### A crystal with the wanted density among crystals of space group Pm-3m

This entry follows a search through 14 crystals of space group Pm-3m for a density of 6.7 g/cm³, within 0.4 g/cm³. Each candidate is calculated in turn with RPBE, using VASP. The table below gives the known mean atomic mass of each candidate.

| candidate | mean atomic mass (u) |
|---|---|
| Pd | 106.4 |
| Lu | 175.0 |
| Rh | 102.9 |
| La | 138.9 |
| P | 31.0 |
| B | 10.8 |
| Cs | 132.9 |
| Os | 190.2 |
| K | 39.1 |
| V | 50.9 |
| Mg | 24.3 |
| Y | 88.9 |
| Ca | 40.1 |
| Ag | 107.9 |

For crystals of space group Pm-3m, earlier results point to a rule: a higher mean atomic mass usually means a higher density. That guides the choice of candidates.

We start with Mg, which gives 1.4 g/cm³.

That is too low, so next comes a crystal with a higher mean atomic mass: Y, at 88.9 u. It gives 4.0 g/cm³.

Drawing a straight line through the last two points, the target should sit near a mean atomic mass of 156.0 u. La is nearest among those left, with 138.9 u, and comes out at 5.9 g/cm³.

A straight line through the last two results puts the target at a mean atomic mass of about 160.0 u. Of the crystals left, Lu comes nearest (175.0 u) and gives 8.3 g/cm³.

We stopped here without finding a suitable crystal. Judging by the data collected and the rule that guided the choices, a mean atomic mass from 138.9 u to 175.0 u is what's needed. None of the candidates not yet computed sits in that window. The best we got was 5.9 g/cm³, for La.